Which biaxial strain in the (0001) plane puts the in-plane stress of W4Te3Se5 (P3m1) at −3.2 GPa, within 0.3 GPa? Calculations with PBE+D3(BJ) in VASP 6.6.1 settle it. Runs are only available at -1.5, -0.75, +0.75 and +1.5 %.

I started at −0.75 % and got −1.6 GPa.

Since more stretching needs more tensile stress and the value so far is too high, −1.5 % is the next setting to try. It gives −3.3 GPa. That is within the tolerance, so the search stops here.